**Matching a required elastic constant C33 within a set of crystals of three elements**

Search over 11 crystals of three elements for an elastic constant C33 of 136.0 GPa, to within 20.0 GPa. Calculations: r2SCAN in the unnamed plane-wave code, one crystal at a time. Mean nearest-neighbour distance for each candidate, from earlier calculations:

\begin{tabular}{lrr}
\hline
candidate & structure & mean nearest-neighbour distance (Å) \\
\hline
TiNbCo6 & P-6m2 & 2.45 \\
ZrCdN2 & P3m1 & 2.19 \\
TiTaC2 & P4/mmm & 2.20 \\
AlCuAg & P3m1 & 2.61 \\
TaMo2N3 & P-62m & 2.19 \\
Al3CuAg & P3m1 & 2.50 \\
HfNbC2 & P-6m2 & 2.30 \\
GeSnO4 & I4\_1/a & 1.83 \\
Zr3MoN4 & P-6m2 & 2.23 \\
LiBiTe2 & R-3m & 3.08 \\
Al2HgTe4 & P-42m & 2.68 \\
\hline
\end{tabular}

Past results for crystals of three elements: where the mean nearest-neighbour distance is larger, the elastic constant C33 is mostly lower. Choosing candidates on that basis.

Started with HfNbC2. Its elastic constant C33 comes out at 660.1 GPa.

That is above the target. Moved to a larger mean nearest-neighbour distance with Al2HgTe4, at 2.68 Å. Result: 45.8 GPa.

From a linear estimate the target should lie at a mean nearest-neighbour distance of about 2.62 Å. The nearest candidate still untried is AlCuAg, at 2.61 Å, which gives 209.6 GPa.

No crystal found. From what has been calculated, and from the rule the search followed, a suitable crystal ought to have a mean nearest-neighbour distance somewhere between 2.61 Å and 2.68 Å. None of the candidates not yet tried sits in that interval. The nearest value obtained was that of AlCuAg, 209.6 GPa.